We're looking through 10 films with (010) faces for a maximum atomic spin moment of 3.44 μB, with a tolerance of 0.04 μB. The maximum atomic spin moment of each candidate is calculated with PBE in Quantum ESPRESSO as we go. The table below lists the mean nearest-neighbour distance of each candidate, known from earlier calculations.

```
candidate       crystal structure                     film  mean nearest-neighbour distance (Å)
Na2MnCl4(010)                Pbam                   18.1 Å                                2.595
FeCo(010)                  P2_1/m                   12.0 Å                                2.407
MnFeCo2(010)                 Immm                    4.1 Å                                2.389
Fe3Co5W2(010)                   –   10 Å, W at the surface                                2.450
Ti2CrN3(010)                 Immm                    8.4 Å                                2.043
FeCoB2(010)                Pmc2_1                   11.8 Å                                1.928
Cr2SbAs(010)                    –   7 Å, Sb at the surface                                2.518
CrAs(010)                       –   7 Å, As at the surface                                2.469
Ti2Fe3Co5(010)                  –  10 Å, Ti at the surface                                2.428
MnIrSi(010)                  Pnma                    5.8 Å                                2.432
```

Going by earlier results for films with (010) faces, those whose mean nearest-neighbour distance is larger mostly have a maximum atomic spin moment that is larger. That steers the next pick.

First up is MnIrSi(010), at 3.56 μB.

That is too high, so a crystal with a smaller mean nearest-neighbour distance comes next: MnFeCo2(010), with a mean nearest-neighbour distance of 2.389 Å. It gives 3.43 μB.

Here we have it: this crystal is the one we wanted.